Identification of a crystal of prescribed minimum direct gap among crystals of two elements

Which of 12 crystals of two elements has a minimum direct gap of 2.1 eV, within 0.2 eV? The minimum direct gap is calculated with PBE+D3 in GPAW, one candidate at a time.

The candidates are listed below together with their known mean atomic mass.

| candidate | mean atomic mass (u) |
|---|---|
| GeO2 (P6_222) | 35 |
| CO2 (P6_222) | 15 |
| GeO2 (rutile) | 35 |
| InS (P6_3/mmc) | 73 |
| CaS (rock salt) | 36 |
| InP (zinc blende) | 73 |
| SiO2 (P6_222) | 20 |
| Li2Te (antifluorite) | 47 |
| BAs (zinc blende) | 43 |
| HgTe (P3_121) | 164 |
| GaSe (P6_3mc) | 74 |
| SnO2 (P6_222) | 50 |

In earlier results for crystals of two elements, the mean atomic mass and the minimum direct gap mostly change in opposite directions: a higher mean atomic mass is accompanied by a smaller minimum direct gap. The choice of candidates follows this trend.

1. The first candidate is CO2, and its minimum direct gap comes out as 6.3 eV.
2. Too high a value calls for a higher mean atomic mass, and GaSe, with 74 u, is calculated next, yielding 0.7 eV.
3. By a straight line through the last two points, the target lies near a mean atomic mass of 59 u. SnO2, with 50 u, comes closest and gives 2.0 eV.

The target, 2.1 eV, is met by this crystal, which is therefore the one sought.